At what strain along [001] under uniaxial stress does the band gap of AlIn5P6 (Cm) reach 1.007 eV, to within 0.008 eV? In this example we answer that question with RPBE calculations in GPAW. A separate method, r2SCAN, was used to relax the crystal structures before these calculations were run. Only the following settings are available for the runs: -1.5, 0, +1.5 and +3 %.

Our first calculation is at 0 %. The result is 1.075 eV. This is above the target. To see which way to move, we need a second run, so we try +3 % and get 0.942 eV. The last two runs define a straight line, which crosses the target near +1.5 %. The closest setting on offer is +1.5 %. It gives 1.012 eV. This lies within the tolerance, so the search is finished after three runs.

To sum up, the following table gathers the runs described so far, listed in the order in which they were done.

```
strain (%)  band gap (eV)
0                   1.075
3                   0.942
1.5                 1.012
```